# Picking, from crystals of space group P-3m1, a crystal with a chosen heat capacity at 300 K

Using VASP and PBEsol, the heat capacity at 300 K of 9 crystals of space group P-3m1 is calculated candidate by candidate until one reaches 25.1 J/(K·mol of atoms) within 0.2 J/(K·mol of atoms). We start from the mean atomic mass, which is known for all candidates:

```
candidate  mean atomic mass (u)
CdPb2Se3                  127.3
ScAl2Ni3                   45.8
GeSn                       95.7
HfTaN2                     96.9
Mg2SnS3                    43.9
SnPb2SeS2                 112.7
Sc3AuPt2                  120.3
ZrTaN2                     75.0
TiTaN2                     64.2
```

For crystals of space group P-3m1, a higher mean atomic mass mostly goes with a higher heat capacity at 300 K, as earlier results show. We use this to choose.

To start, we take CdPb2Se3, which gives 25.4 J/(K·mol of atoms).

Too high, then. Next is Sc3AuPt2, whose mean atomic mass of 120.3 u is lower, and it yields 25.1 J/(K·mol of atoms).

With this crystal the search ends after two runs.